## Determination of the biaxial strain in its plane yielding a specified band gap for MoO3 (single layer)

The question is at which biaxial strain in its plane the band gap of MoO3 (single layer) comes to 2.02 eV, within 0.01 eV. It was answered by calculations with TPSS using VASP 6.6.1. Relaxation of the crystal structures had been carried out with PBEsol before these calculations. No settings other than 0, +0.5, +1 and +2 % can be used in the calculations.

At +0.5 %, the first calculation yielded 1.81 eV.

As the value was too low and the direction of change was not yet known, a second run was made at +2 %. It gave 2.02 eV. This lies within the tolerance, and the search was ended after two runs.